To find the pressure at which BaTiO3 (R3m) attains a mean nearest-neighbour distance of 2.0781 Å, within 0.0020 Å, we performed a series of PBE calculations with VASP 6.6.1. Since runs are possible only at 0, 5, 10 and 15 GPa, the answer is restricted to these values.

Starting at 0 GPa, we obtain 2.0577 Å. The opening run used an extreme setting and fell short of the target. This left settings on only one side to test, so 10 GPa was tried next and yielded 2.0789 Å. The result is thus within the tolerance, and the search concluded after two runs in total.